At which biaxial strain in the (001) plane does the density of Zr2HfTiO8 (C222) reach 5.416 g/cm³, within 0.007 g/cm³? Calculations with PBEsol in VASP 6.6.1 answer this. Runs can only be done at 0, +1.2, +2.4 and +3.6 %.

The search starts at +1.2 %. The result is 5.503 g/cm³. So far the result is too high. It is known that stretching a crystal usually lowers its density. This points to +3.6 % as the next setting, which gives 5.414 g/cm³. This is within the tolerance. The search is complete. By interpolation, the setting for exactly 5.416 g/cm³ is about +3.55 %.